For InAs (zinc blende), the isotropic strain is sought that gives a volume per atom of 27.83 Å³, with a tolerance of 0.20 Å³. All runs use LDA in the unnamed code. The available settings are limited to -2, -1.5, -1, -0.5, 0, +0.5, +1.5, +2, +2.5 and +3 %, and each run uses one of these.

An initial run at 0 % returns 27.35 Å³.
The current result is too low. It is known that a stretched lattice has more volume per atom, so the search moves to +2.5 %, where the value is 29.46 Å³.
A straight line through the last two runs reaches the target at about +0.57 %. The nearest available setting is +0.5 %, which gives 27.77 Å³.
That lies within the tolerance, and no further runs are needed.